We want to find, among 9 point defects in crystals that contain selenium, one with a maximum gap near the Fermi level of 0.67 eV, give or take 0.04 eV. I calculate the maximum gap near the Fermi level with PBE in Quantum ESPRESSO for one candidate after the other. Earlier calculations give the distance to the site's neighbours for every candidate, as follows:

| candidate | crystal structure | defect | mean distance to neighbours (Å) |
|---|---|---|---|
| Sc4Te2Se3S | – | Br-doped, sheet, cell of 20 atoms | 2.771 |
| ZnCdSeS | P3m1 | Li-doped, cell of 36 atoms | 2.546 |
| MgSe | rock salt | P-doped, cell of 54 atoms | 2.668 |
| Zn3Se2S | P3m1 | Cl-doped, cell of 24 atoms | 2.619 |
| Pb8Te7Se | C2/m | 6.25% Sb | 3.151 |
| Zn6SeS5 | P3m1 | B-doped, cell of 36 atoms | 1.984 |
| Cd2SeS | P-4m2 | Cl-doped, cell of 32 atoms | 2.855 |
| Cd4SeS3 | P-43m | P-doped, cell of 32 atoms | 2.525 |
| ZnCd3Te3Se | R3m | Ga-doped, cell of 32 atoms | 2.763 |

Earlier results for point defects in crystals that contain selenium show that those with a larger distance to the site's neighbours mostly have a smaller maximum gap near the Fermi level, so I used that to guide the choice.

1. First came Pb8Te7Se with 6.25% Sb. Its maximum gap near the Fermi level came out at 0.50 eV.
2. Since the result is below the target, I moved to a smaller distance to the site's neighbours and took Cl-doped Cd2SeS (2.855 Å), which gave 0.65 eV.

That matches the target of 0.67 eV within the tolerance, so this is the crystal I was looking for. It took two runs to find it.